Task: find the pressure at which Co3Ru2Si10 (R-3m) has a mean nearest-neighbour distance of 2.258 Å, give or take 0.002 Å. Each run uses AM05 in SIESTA 5.4.2. We can only run the calculations at 0, 2.5, 5 and 10 GPa.

Run one, at 5 GPa, returns 2.276 Å.

So far the value is too high. Since pressure usually brings the atoms closer together, the search moves to 10 GPa. The result is 2.259 Å.

The result falls within the tolerance. No further runs are needed.